We want the mean nearest-neighbour distance of Cs2TiI5Br (I4mm) to come to 2.8231 Å, give or take 0.0200 Å, by changing the share of I replaced by Cl. Each run is a calculation with LDA in the unnamed plane-wave code. Only the following settings are available for runs: 0, 20, 60, 80 and 100 %.

Starting at 80 %, we find 2.6553 Å. Too low, but a single point says nothing about the slope. We therefore run at 100 %, which gives 2.6012 Å.

From a straight line through the last two points we estimate 18 %. The closest setting available is 20 %, giving 2.8352 Å. The value falls within the tolerance, so no further runs are needed. In all, the search took three runs.